We determine at what pressure the minimum direct gap of BiFeO3 (R3c) comes to 2.365 eV within a tolerance of 0.007 eV. The calculations are carried out with PBEsol+U in VASP 6.6.1. Before these calculations, the crystal structures had been relaxed with r2SCAN. Within the present set of calculations, the setting can take only the values 0, 2, 4 and 8 GPa, and values in between are not accessible.

The first run, at 4 GPa, gives 2.433 eV. The first value is above the target, and to learn which direction to take, we perform a second run at 0 GPa, where the result is 2.500 eV. Drawing a straight line through the two most recent results, we estimate that the target is reached near 8.1 GPa. We therefore run at 8 GPa, the closest available setting, and obtain 2.365 eV. Since this falls inside the tolerance, the search ends, after three runs in total.